We search 8 crystals that contain silicon for a minimum direct gap of 4.274 eV, allowing a deviation of 0.100 eV. The calculations, one candidate at a time, use optB88-vdW in SIESTA 5.4.2.

For every candidate the formation energy is known from earlier calculations, and the table below summarises these values.

```
candidate          formation energy (eV/atom)
TiSiC2 (R3m)                           −0.202
SiSn3O8 (R-3)                          −1.953
Zn2SiO4 (Cmmm)                         −2.031
TiSi2O6 (C222)                         −2.937
ZnSiP2 (I-42d)                         −0.309
MgSiO3 (C2/c)                          −3.094
Mg4SiPbO8 (F-43m)                      −2.632
Ca2SiGeN4 (I-4)                        −1.277
```

Earlier results for crystals that contain silicon show that those with a higher formation energy mostly have a smaller minimum direct gap, and we use this to guide the choice of candidates.

We start with SiSn3O8, whose minimum direct gap comes out as 0.697 eV. The result lies below the target. Following the rule of thumb, we pick a crystal whose formation energy is lower, namely MgSiO3 (−3.094 eV/atom), and obtain 4.701 eV. A straight line through the last two results puts the target at a formation energy of about −2.972 eV/atom. Of the candidates left, TiSi2O6 is closest, at −2.937 eV/atom. It gives 4.249 eV. That makes this crystal the one sought, and no further candidates need to be checked.